Target: a density of 7.2 g/cm³ (within 0.1 g/cm³) for SiGeSn2O8 (I-4). The share of Sn replaced by Hf is varied and each setting is calculated with PBEsol in VASP. Calculations are available only at 0, 25, 50, 75 and 100 %.

At 75 %, the starting point, the result is 7.7 g/cm³.

The value is above the target. With one point the direction is unknown, so the next run is at 25 %, giving 6.8 g/cm³.

A straight line through the last two runs reaches the target at about 47 %. The nearest available setting, 50 %, gives 7.3 g/cm³.

This is within the tolerance of the target, and the search ends after three runs.